Exercise: which of 9 crystals of space group P4/mbm that contain silicon has a longitudinal speed of sound of 7.2 km/s, within 0.1 km/s? The longitudinal speed of sound is calculated with PBEsol in VASP, one candidate at a time.

For every candidate we already know the mean atomic mass. The table gives it.

```
candidate  mean atomic mass (u)
Ti2TaSi2                   66.6
TiTa2Si2                   93.2
Ti2WSi2                    67.1
Zr2TiSi2                   57.3
Ti2PdSi2                   51.7
Ti2PtSi2                   69.4
Ti2RuSi2                   50.6
TiNb2Si2                   58.0
Ti2IrSi2                   68.8
```

What do earlier results tell us? For crystals of space group P4/mbm that contain silicon, the longitudinal speed of sound is mostly lower when the mean atomic mass is higher. We pick candidates with this in mind.

1. We start with Ti2IrSi2. The result is 6.7 km/s.
2. The value falls short of the target. Next is Zr2TiSi2, with a lower mean atomic mass, namely 57.3 u. The calculation gives 7.1 km/s.

This crystal meets the target of 7.2 km/s. We stop after two runs.